# The band gap of crystals that contain aluminium: a screening for a target value

We seek a crystal with a band gap of 1.486 eV, within 0.100 eV, among 10 crystals that contain aluminium. Each candidate is calculated in turn with PBE+D4, using CP2K 2026.2. All calculations start from structures that had been relaxed with PBEsol.

The mean atomic mass is already known for every candidate. The table below lists it.

\begin{tabular}{lr}
\hline
candidate & mean atomic mass (u) \\
\hline
AlInTeC (R3m) & 70.4 \\
AlAuF4 (Cmmm) & 50.0 \\
AlInO3 (R32) & 38.0 \\
Mg2AlTlBr8 (Cmmm) & 76.6 \\
AlIn6As7 (I-4m2) & 88.6 \\
AlInAsP (I2\_12\_12\_1) & 61.9 \\
AlGaIn2N4 (P2\_1) & 47.8 \\
AlGa2P3 (I-4m2) & 43.2 \\
GaAl3N4 (P3m1) & 25.8 \\
Al6PN5 (P3m1) & 21.9 \\
\hline
\end{tabular}

Earlier work on crystals that contain aluminium links the mean atomic mass to the band gap inversely. Where the mean atomic mass is higher, the band gap mostly falls. This guides the selection.

1. The calculation begins with AlAuF4 and yields 0.617 eV.
2. This result is too low. A crystal with a lower mean atomic mass is taken next. This is AlInO3, with a mean atomic mass of 38.0 u, and it gives 2.534 eV.
3. The last two results define a straight line that meets the target at a mean atomic mass near 44.6 u. The candidate AlGa2P3, with 43.2 u, comes closest. The calculation gives 1.641 eV.
4. A linear estimate from the last two results places the target near a mean atomic mass of 44.1 u. The closest remaining candidate is AlGaIn2N4, at 47.8 u. Its result is 0.832 eV.

The search ends without a match. The results so far and the rule that guided the search put the mean atomic mass of the wanted crystal between 43.2 u and 47.8 u. None of the untried candidates falls in that range. The closest result was that of AlGa2P3, at 1.641 eV.